# The volume per atom of crystals that contain arsenic and a search for a chosen value

My aim was to find a crystal among 10 crystals that contain arsenic with a volume per atom of 24.8 Å³, allowing a deviation of 0.4 Å³. Each candidate was calculated separately with PET-OMat-S in UPET.

Since the mean atomic mass was already available for all candidates, I collected it in this table.

| candidate | structure | mean atomic mass (u) |
|---|---|---|
| AlGa10InSb8As4 | P1 | 88.03 |
| AlGa3As2P2 | R3m | 55.99 |
| Al3Ga2SbAs4 | R3m | 64.18 |
| In3AsP2 | C222 | 80.22 |
| Al8Sb6AsP | Amm2 | 65.77 |
| Au4AsP5 | Cm | 101.77 |
| MgHgGePbAs4 | I-4 | 100.55 |
| Mg6SbAs3 | R-3m | 49.24 |
| AlGa2As2N | Pm | 55.05 |
| Mn2AsP | P2_1/c | 53.94 |

Earlier results for crystals that contain arsenic show that those with a higher mean atomic mass mostly have a larger volume per atom. I used this to guide my choice.

I began the search with AlGa3As2P2 and obtained 22.2 Å³. The value was too low. I therefore picked Al8Sb6AsP, with a higher mean atomic mass of 65.77 u, and got 28.0 Å³. I drew a straight line through my last two results, which reaches the target at a mean atomic mass of roughly 60.37 u. I therefore chose Al3Ga2SbAs4, whose mean atomic mass is 64.18 u, and got 24.9 Å³. This crystal matches the target of 24.8 Å³ within the tolerance, which ended my search.